For 12 crystals of two elements, the question is which one reaches an elastic constant C44 of 76 GPa within 4 GPa. One candidate after another is calculated with MACE-MPA-0, using MACE. Values of the volume per atom, taken from earlier calculations, are shown for every candidate in the table.

```
candidate	volume per atom (Å³)
ScAl (CsCl type)	19.6
Ti3Ta (Fm-3m)	17.2
Y3Ag2 (P4/mbm)	26.5
ScIn3 (Cu3Au type)	23.3
HfO2 (rutile)	12.7
Co3Te4 (Fd-3m)	21.1
NbSi2 (P6_222)	14.7
TaCu5 (R-3c)	13.1
ScZr3 (Cu3Au type)	23.1
Si3N4 (P31c)	10.6
NbNi3 (Cu3Au type)	12.6
CrB2 (P6_3/mmc)	7.8
```

Previous results show a trend within crystals of two elements: a larger volume per atom mostly goes with a lower elastic constant C44. The search uses this to choose.

As a starting point, ScZr3 is calculated, giving an elastic constant C44 of 54 GPa. A smaller volume per atom is needed after this low result, and Co3Te4, at 21.1 Å³, is calculated next, giving 38 GPa. Against expectation from the volume per atom, the value for Co3Te4 lies further from the target. Other factors evidently play a part, and the search continues. Because the last result is too low, Ti3Ta is chosen next for its smaller volume per atom, 17.2 Å³. It yields 34 GPa. For Ti3Ta, the result departs from the target instead of approaching it, so the volume per atom alone does not decide the outcome. The search goes on. Since the result falls short of the target, the next candidate is NbNi3, with a smaller volume per atom of 12.6 Å³. Its result is 78 GPa. At 78 GPa, the result for NbNi3 lies within the tolerance, completing the search after four runs.